Finding the share of As replaced by Sb that gives InAs (zinc blende) a chosen mean nearest-neighbour distance

We seek the share of As replaced by Sb at which InAs (zinc blende) has a mean nearest-neighbour distance of 2.84 Å, to within 0.01 Å, and we use r2SCAN in the unnamed plane-wave code to find it. The setting must come from the list 0, 25, 50, 75 and 100 %, as these are the only values at which a run is possible.

The first run, at 0 %, gives 2.65 Å.

An extreme setting starts the search, and its result falls short of the target. This leaves candidates on one side only. Among them, 25 % comes next and gives 2.68 Å.

The previous step moves toward the target but stops short of it. A run further on, at 50 %, returns 2.71 Å.

The last change points the right way without reaching the target, so we push on to 100 %. There we find 2.84 Å.

This lies within the tolerance, and the search ends after four runs.

The table that follows records each of these runs, arranged in the order in which they took place.

```
share replaced (%)  mean nearest-neighbour distance (Å)
0                                                  2.65
25                                                 2.68
50                                                 2.71
100                                                2.84
```